SiC (wurtzite): determination of the pressure required for a specified band gap

This memo sets out a search for the pressure giving SiC (wurtzite) a band gap of 2.284 eV within 0.008 eV, using PBE+D3(BJ) calculations in SIESTA. The settings that can be calculated are 0, 5, 10, 15 and 20 GPa. Values in between cannot be run.

A first calculation at 15 GPa yields 2.191 eV. The value is below the target. With only one point the direction is unknown, so we tried 10 GPa, which gives 2.225 eV. A straight line through the last two runs reaches the target at about 1.3 GPa. The nearest available setting is 0 GPa, which gives 2.300 eV. The target lies between the results at 0 GPa and 10 GPa, so the next run was at 5 GPa, between them. It gives 2.260 eV. The bracketing settings 0 GPa and 5 GPa are neighbours, and neither brings the result within tolerance of the target, which is 2.284 eV. Of the two, 0 GPa is closer, at 2.300 eV. A linear fit between them meets the target at approximately 2.0 GPa.